The question is at which biaxial strain in the (0001) plane the strain normal to the plane of Zn2GeSnO6 (R3) reaches −1.3 %, within 0.1 %. Calculations with SevenNet-l3i5 in SevenNet answer it. Runs could be performed at -1.5, -0.75, +0.75 and +1.5 % and at no other settings.

Starting at +0.75 %, the result is −0.6 %. The result is too high, and because a crystal that is stretched in a plane usually gets thinner across it, the search moves to +1.5 %, where the value is −1.3 %. With this value inside the tolerance, no further runs are needed.